There are 11 crystals that contain bromine to choose from. We want one whose minimum direct gap is 1.1 eV, to within 0.1 eV. The minimum direct gap is calculated for each candidate in turn, with FLEUR at the LDA (VWN) level. We did not relax the structures again here. They had already been relaxed with r2SCAN+D3(BJ). The mean atomic mass is already known for every candidate. It is listed below.

```
candidate  structure  mean atomic mass (u)
HgBr2       P4_2/nmc                 120.1
Ag2IBr        P6_3mc                 105.6
K2CaH2Br2     P4/mmm                  40.0
HgBr          I4/mmm                 140.2
La2GeBr2        R-3m                 102.1
K2CdH2Br2     P4/mmm                  50.3
BiTeBr          Pnma                 138.8
BeBr2           Ibam                  56.3
SnBr4          P-43m                  87.7
CdBr2           R-3m                  90.7
BiBrO         P4/nmm                 101.6
```

Earlier results for crystals that contain bromine show a trend. Those with a higher mean atomic mass mostly have a smaller minimum direct gap. We use this to guide the choice. Candidate 1 is K2CdH2Br2. It gives 2.3 eV. The result is above the target. The next candidate should have a higher mean atomic mass. We take SnBr4, whose mean atomic mass is 87.7 u, and get 1.7 eV. Drawing a straight line through the last two results gives a mean atomic mass of about 125.1 u. We pick HgBr2, whose mean atomic mass of 120.1 u is closest. It gives 1.1 eV. This is the crystal the search was after. It took three runs to find it.